Using GPAW 26.7.0 at the r2SCAN level, we looked for a crystal among 12 crystals that contain sulfur whose band gap is 1.21 eV, within 0.05 eV, one calculation at a time. All structures were relaxed with PBEsol before these calculations.

The table lists the known mean atomic mass of every candidate.

```
candidate   structure  mean atomic mass (u)
BaTiSO2          Pmm2                  49.9
Na8SeS3         Pm-3m                  29.9
Mg2ZnS3         P-3m1                  35.0
Lu2AlGaS5O         Cm                  62.3
MgS2             R-3m                  29.5
MgAu2SnS4         I-4                  83.1
Zn6TeSe3S2       P3m1                  68.4
MgTiSb2S6          R3                  50.8
GeSnSeS3           P1                  61.1
Zn3SeS2          P3m1                  56.5
Cd3SeS2          P3m1                  80.1
ZnCd3SeS3        P3m1                  72.2
```

Going by earlier results for crystals that contain sulfur, candidates with a higher mean atomic mass should mostly have a smaller band gap, so the choice is made on that basis. Starting with MgS2, we obtain 1.41 eV. The value is too high, so the next candidate, Na8SeS3, has a higher mean atomic mass (29.9 u). It yields 2.97 eV. The result for Na8SeS3 moved away from the target, against the rule of thumb, so the mean atomic mass is not all that counts. The search continues. To lower the result, the search moves to a higher mean atomic mass, choosing ZnCd3SeS3 (72.2 u). Its result is 1.23 eV. So this is the one, and the search is complete after three runs.